### Determination of the thickness of a film with (111) faces that yields a prescribed mean nearest-neighbour distance in Fe (bcc)

For Fe (bcc), the thickness of a film with (111) faces giving a mean nearest-neighbour distance of 2.4413 Å within 0.0005 Å is searched for, using EAM as implemented in LAMMPS 22 Jul 2025. The settings considered here are restricted to 4, 5.6, 7.2 and 8.9 Å.

Starting at 4 Å, the calculation gives 2.4402 Å. The first calculation used the setting at one end of the range and gave a value below the target. The search was accordingly restricted to the remaining side, where 5.6 Å yielded 2.4414 Å. The result is therefore sufficiently close to the target of 2.4413 Å, and no further runs were needed.